The question was at which share of Ge replaced by C the lattice parameter a of SiGe (Ama2) reached 3.7344 Å, within 0.0500 Å. I answered it with calculations using PBE in VASP 6.6.1. The set of settings open to calculation was 0, 25, 50, 75 and 100 %, and nothing else.

At 75 %, the first result was 3.2344 Å. Too low, and one point was not enough to know the direction. A second run at 100 % gave 2.9262 Å. A straight line through the last two runs reached the target at about 34 %. The nearest available setting was 25 %, which gave 3.7354 Å. The result was within the tolerance, which ended the search after three runs.